The question is at which biaxial strain in the (0001) plane the maximum zone-centre phonon frequency without LO shift of Sb2Te3 (R-3m) reaches 168 cm⁻¹, within 1 cm⁻¹. I answer it with PET-MAD-S 1.6+D3(BJ) calculations in UPET 0.3.1. My calculations are restricted to the settings -3, -1.5, 0, +1.5 and +3 %, so I cannot evaluate any value in between.

I start at 0 %. The result is 179 cm⁻¹. The value is too high, but I do not yet know the direction. At -3 %, I obtain 190 cm⁻¹. Drawing a straight line through the last two runs puts the target at roughly +3.0 %. I take +3 %, the nearest available, and get 168 cm⁻¹. This is within the tolerance, so I stop here.